This study seeks the biaxial strain in the (0001) plane that brings the maximum zone-centre phonon frequency without LO shift of ZrTiSe2S2 (P3m1) to 365.3 cm⁻¹, within 2.0 cm⁻¹, by means of PBE+D3(BJ) calculations with the unnamed code. In the present work, only the settings -4.5, -3, -1.5 and 0 % were accessible to calculation.

The first run, at 0 %, gives 342.4 cm⁻¹.

A result that is too low at the outermost setting leaves only one direction open. The subsequent run therefore used −3 %, for which the value was 364.4 cm⁻¹. The result agrees with the target of 365.3 cm⁻¹ within the tolerance, which concludes the search.